Finding the shear strain between [0001] and [1-100] that gives Al6GaAs7 (R3m) the mean nearest-neighbour distance I want

The aim is to locate the shear strain between [0001] and [1-100] for which the mean nearest-neighbour distance of Al6GaAs7 (R3m) comes to 2.4535 Å within 0.0007 Å, using PET-MAD-S 1.6 in UPET. We can run the calculation at 0, +1.12, +2.25 and +3.38 % and at no other setting.

The first run, at 0 %, gives 2.4579 Å. The first run used the setting at the very end of the range, and its result was too high, so the search continued with the settings on the only side left, beginning with +2.25 %. It gave 2.4522 Å. The target is bracketed by the runs at 0 % and +2.25 %. Trying +1.12 %, which lies between the two, gives 2.4555 Å. No available setting hits the target. The neighbouring settings +1.12 % and +2.25 % bracket 2.4535 Å, yet both miss it by more than the tolerance, with +2.25 % coming closest at 2.4522 Å. Interpolating linearly between them puts the target at roughly +1.8 %.